Our question is simple to state: what pressure brings the band gap of CO2 (Pbcn) to 8.43 eV, to within 0.02 eV? Calculations with HSE06+D3 in VASP will tell us. Runs are available at 0, 1.5, 3, 4.5 and 6 GPa and at no other settings.

The first run, at 0 GPa, gives 8.34 eV.
The value from the first run, made at the end of the range, is too low. The remaining settings all lie on one side, so 1.5 GPa comes next. It yields 8.44 eV.
That is within the tolerance, and no further runs are needed.